We search 10 crystals of space group P4mm that contain platinum for one with a volume per atom of 14.547 Å³, within 0.200 Å³, computing candidates one by one with PBE in VASP 6.6.1.

For guidance, the known mean atomic mass of every candidate is listed here.

| candidate | mean atomic mass (u) |
|---|---|
| AlCoNiPt | 84.92 |
| Al2Ni2PtRu | 77.92 |
| Hf2ZnPt | 154.36 |
| TiAlCoPt | 82.22 |
| Fe2Pd3Pt3 | 127.02 |
| Ti2ZnPt | 89.05 |
| AlCoAgPt | 97.22 |
| CoNi2Pt | 92.85 |
| Zr2ZnPt | 110.73 |
| AlNiAgPt | 97.16 |

The choice is guided by earlier results for crystals of space group P4mm that contain platinum: where the mean atomic mass is higher, the volume per atom is mostly larger as well.

First up is Al2Ni2PtRu: 12.968 Å³.

The value lies below the target. Next is AlNiAgPt, whose mean atomic mass of 97.16 u is higher, and it gives 14.455 Å³.

The search is therefore over: this crystal meets 14.547 Å³.